The biaxial strain in the (001) plane required for AlFeBi2O6 (Pmm2) to have a volume per atom of 12.68 Å³, within a tolerance of 0.01 Å³, is found through a series of rev-vdW-DF2 calculations in VASP 6.6.1. Calculations are available only at the settings -1, 0, +1 and +2 %.

At 0 %, the initial run gives 12.78 Å³.

It is known that stretching a crystal usually gives it more volume. As the result so far is too high, the search moves to -1 %, where the value is 12.68 Å³.

This satisfies the tolerance, which concludes the search.